Which of 11 crystals that contain nitrogen has a maximum zone-centre phonon frequency without LO shift of 907 cm⁻¹, within 20 cm⁻¹? I calculate the maximum zone-centre phonon frequency without LO shift one candidate at a time with PET-MAD-S 1.6 in UPET.

Known mean nearest-neighbour distances from earlier calculations, one per candidate:

| candidate | mean nearest-neighbour distance (Å) |
|---|---|
| ZrRu3N4 (C2/m) | 2.1360 |
| MgGeN2 (R3m) | 1.8732 |
| B4As2PN (R3m) | 1.8567 |
| TaAlCN (P3m1) | 1.9896 |
| B5Sb2N3 (R3m) | 1.7915 |
| Sc2AlInN4 (Pmmm) | 2.1575 |
| HfAlN2F (P-6m2) | 1.9227 |
| Al3GaAs2N6 (P3m1) | 1.9069 |
| TiTa2N3 (I4/mmm) | 2.1137 |
| TaW2N3 (P-6m2) | 2.1889 |
| ZrHf2C2N (I4mm) | 2.2944 |

I rely on a trend from earlier results for crystals that contain nitrogen: those whose mean nearest-neighbour distance is larger mostly have a maximum zone-centre phonon frequency without LO shift that is lower.

The first candidate is TaAlCN, and its maximum zone-centre phonon frequency without LO shift comes out as 772 cm⁻¹.

That is too low, so I turn to a crystal with a smaller mean nearest-neighbour distance: MgGeN2, at 1.8732 Å. It gives 854 cm⁻¹.

Drawing a straight line through the last two points, I expect the target at a mean nearest-neighbour distance of roughly 1.7980 Å. I pick B5Sb2N3 (1.7915 Å) and get 1143 cm⁻¹.

A linear estimate places the target at about 1.8582 Å in mean nearest-neighbour distance. Among the remaining crystals, B4As2PN (1.8567 Å) is nearest. Its result is 1002 cm⁻¹.

Search ended without a match. The results and the guiding rule point to a mean nearest-neighbour distance between 1.8567 Å and 1.8732 Å, but none of the remaining candidates falls in that interval. Closest result: MgGeN2, with 854 cm⁻¹.